Problem: among 12 crystals of the CsCl type, find one with a lattice parameter a within 0.050 Å of 4.001 Å. Method: PBEsol, in the unnamed code, calculating one candidate after another. We already know the mean atomic mass of all candidates:

| candidate | mean atomic mass (u) |
|---|---|
| BaTe | 132 |
| NbAs | 84 |
| InP | 73 |
| AlNi | 43 |
| CaIn | 77 |
| NiAl | 43 |
| CoBi | 134 |
| FeCo | 57 |
| TiRh | 75 |
| TiAs | 61 |
| BaZn | 101 |
| AlFe | 41 |

Among crystals of the CsCl type, a higher mean atomic mass mostly goes with a larger lattice parameter a, according to earlier results. This helps us choose the next candidate.

Our first choice is InP, which gives 3.388 Å. Since the value is too low, we look for a higher mean atomic mass. BaZn, at 101 u, gives 3.995 Å. This crystal meets the requirement, and we stop here after two runs.